A target effective electron mass among crystals that contain phosphorus

Among 10 crystals that contain phosphorus, we look for an effective electron mass of 0.32 mₑ, within 0.02 mₑ. Calculations with LDA in SIESTA handle one candidate at a time. A separate method, PBEsol, was used to relax the structures first.

Earlier calculations already give the minimum direct gap of each candidate. The table below lists them.

```
candidate   structure  minimum direct gap (eV)
AlGa2In2P5        R3m                    0.873
AlGaP2Se8          C2                    1.381
Ga6SbAsP4          Pm                    0.395
Ga5SbAs2P2         Cm                    0.414
AlP          wurtzite                    2.291
Ga4InP5           R3m                    1.073
Al2In3SbP4         Cm                    0.759
Pt4SbP7            R3                    1.276
Ga2InP3          P3m1                    0.881
SiP2O7         P6_3/m                    6.045
```

The choice of candidates draws on a trend seen in crystals that contain phosphorus. There, a larger minimum direct gap mostly goes with a larger effective electron mass.

First up is AlGa2In2P5, with a result of 0.10 mₑ.

The result falls short. We turn to a crystal with a larger minimum direct gap: AlP, at 2.291 eV. Its result is 0.32 mₑ.

This crystal is the one the search was looking for.